# Search for a wanted formation energy among crystals that contain scandium

This memo describes a search among 9 crystals that contain scandium for a crystal whose formation energy is -0.7935 eV/atom, within 0.1000 eV/atom. Each candidate is calculated in turn with HSE06 in the unnamed plane-wave code.

The table below lists the mean atomic mass of each candidate, which is already known.

<table>
<tr><th>candidate</th><th>mean atomic mass (u)</th></tr>
<tr><td>ScHfSb (P4/nmm)</td><td>115.07</td></tr>
<tr><td>Ba2ScAl3O8 (P3)</td><td>37.75</td></tr>
<tr><td>Y3Sc2GaN6 (C2/m)</td><td>42.53</td></tr>
<tr><td>Sc2GeSnO7 (Cm)</td><td>35.75</td></tr>
<tr><td>ScZrTaO6 (P4_2nm)</td><td>45.90</td></tr>
<tr><td>ScAgS2 (P3m1)</td><td>54.24</td></tr>
<tr><td>MgScAg2 (Heusler)</td><td>71.25</td></tr>
<tr><td>ScAu7Pt (Imm2)</td><td>179.87</td></tr>
<tr><td>ScGa2InSe6 (Imm2)</td><td>77.30</td></tr>
</table>

Earlier results for crystals that contain scandium show that those with a higher mean atomic mass mostly have a higher formation energy. This guides the choice of candidates.

First, Sc2GeSnO7 is calculated, giving -2.5806 eV/atom. The result is below the target. We therefore move to a crystal with a higher mean atomic mass, namely ScHfSb (115.07 u), which gives -0.7682 eV/atom. The result lies within the tolerance, which makes this the crystal the search set out to find.